The question is at which biaxial strain in the (010) plane the effective hole mass of LaLuTaNbO8 (P2) reaches 1.962 mₑ, within 0.005 mₑ. I answered it with PBEsol calculations in VASP. The set of possible settings is fixed: -2, -1, 0, +1 and +2 %.

The first run, at +1 %, gives 1.884 mₑ. The value is below the target. With a single point the direction is unknown, so I tried 0 % next, which gives 1.906 mₑ. From the last two runs, a linear estimate lands at about -2.5 %. At -2 %, the closest setting available, the result is 1.963 mₑ. With this result inside the tolerance, the search is complete after three runs.